Screening crystals of three elements for a crystal with a given minimum optical phonon frequency

Among 14 crystals of three elements, we look for a minimum optical phonon frequency of 205 cm⁻¹, within 8 cm⁻¹, by computing one candidate at a time with r2SCAN+D4 in the unnamed code.

The table below gives the volume per atom of every candidate from earlier calculations.

```json
[
  {"candidate": "BiSbSe3", "structure": "R3m", "volume per atom (Å³)": 28.30},
  {"candidate": "Zn4SeS3", "structure": "P-43m", "volume per atom (Å³)": 20.09},
  {"candidate": "Ca2SiO4", "structure": "I4/mmm", "volume per atom (Å³)": 10.50},
  {"candidate": "InCuSe2", "structure": "I-42d", "volume per atom (Å³)": 24.27},
  {"candidate": "CdHg3Te4", "structure": "P-4m2", "volume per atom (Å³)": 35.02},
  {"candidate": "MgSiO3", "structure": "Cmcm", "volume per atom (Å³)": 8.06},
  {"candidate": "Au2SO4", "structure": "Fddd", "volume per atom (Å³)": 16.16},
  {"candidate": "GaInSe2", "structure": "P6_3mc", "volume per atom (Å³)": 27.21},
  {"candidate": "GaAlN2", "structure": "P3m1", "volume per atom (Å³)": 10.81},
  {"candidate": "GaCuSe2", "structure": "I-42d", "volume per atom (Å³)": 21.53},
  {"candidate": "AlAuS2", "structure": "P6_3/mmc", "volume per atom (Å³)": 19.14},
  {"candidate": "RbMgF3", "structure": "cubic perovskite", "volume per atom (Å³)": 13.31},
  {"candidate": "MgBe2As2", "structure": "P-3m1", "volume per atom (Å³)": 15.69},
  {"candidate": "In2SeS", "structure": "P-3m1", "volume per atom (Å³)": 28.26}
]
```

The choice of candidates follows a trend seen in earlier results for crystals of three elements. In these, a larger volume per atom usually comes with a lower minimum optical phonon frequency.

We start with RbMgF3 and obtain a minimum optical phonon frequency of 156 cm⁻¹.

This is too low, so we turn to a crystal with a smaller volume per atom: MgSiO3, with a volume per atom of 8.06 Å³, gives 212 cm⁻¹.

With this result inside the tolerance, the search identifies this crystal and concludes after two runs.